This section describes a search for the biaxial strain in the (0001) plane that brings the density of MnGeO3 (R-3) to 5.68 g/cm³, within a tolerance of 0.01 g/cm³. All runs used r2SCAN in VASP 6.6.1. Only the settings -1.5, -1, -0.5 and 0 % are accessible in these calculations.

The search begins at 0 %, with a result of 5.58 g/cm³. At this point the value is too low. It is known that stretching a crystal usually lowers its density. Following this, we chose -0.5 %, which gives 5.62 g/cm³. The value approached the target without reaching it, so the next run is further along, at -1.5 %. This yields 5.68 g/cm³. With this, the target of 5.68 g/cm³ is met within the tolerance, and the search is finished after three runs.